This search goes through 14 crystals that contain germanium to find one with an effective electron mass of 0.304 mₑ within 0.010 mₑ. The calculations use PBEsol in VASP 6.6.1, one crystal at a time.

Earlier calculations provide the minimum direct gap for every candidate, as summarised below.

| candidate | minimum direct gap (eV) |
|---|---|
| Ge2PbTe3 (P-3m1) | 0.43 |
| Mg4SiGeO8 (F-43m) | 3.90 |
| ZnGe3O7 (C2) | 2.20 |
| SiGeSnPbO8 (Imm2) | 0.46 |
| Cd4Si2GeSnN8 (P1) | 1.13 |
| Ge3Sn3N8 (C2) | 0.67 |
| Cd2GeSnO6 (R3) | 0.83 |
| MgAl2GeN4 (I-4) | 3.00 |
| Mg3Si2GeN6 (P31m) | 0.92 |
| Mg4GeSnO8 (P2/m) | 3.09 |
| Si4Ge (R3m) | 1.22 |
| HfGeO3 (I4/m) | 1.85 |
| SiGe3O8 (Immm) | 2.26 |
| Mg2CdGe3O6 (Cm) | 1.43 |

Earlier results for crystals that contain germanium show that those with a larger minimum direct gap mostly have a larger effective electron mass. This guides the choice of the next candidate. A first calculation, for MgAl2GeN4, yields 0.273 mₑ. This is too low, so a crystal with a larger minimum direct gap is next: Mg4GeSnO8, whose minimum direct gap is 3.09 eV. It gives 0.310 mₑ. Mg4GeSnO8 meets the target with 0.310 mₑ.